Which pressure gives Ni3Pd (Fm-3m) the wanted density

At which pressure does the density of Ni3Pd (Fm-3m) reach 9.803 g/cm³, within 0.020 g/cm³? We answer this with PBE calculations in GPAW 26.7.0. Only the settings 0, 2.5, 5 and 7.5 GPa can be computed, and the search is restricted to them.

A first run at 0 GPa yields 9.596 g/cm³.

The current result is too low, and pressure raises the density. The search accordingly continues with 2.5 GPa and obtains 9.726 g/cm³.

Drawing a straight line through the last two points gives about 4.0 GPa. The nearest setting we can use, 5 GPa, yields 9.850 g/cm³.

Neither 2.5 GPa nor 5 GPa meets the tolerance, although the target of 9.803 g/cm³ lies between their results and the two settings are neighbours. The closest result is 9.850 g/cm³, from 5 GPa. Drawing a straight line between both results gives about 4.1 GPa for the target.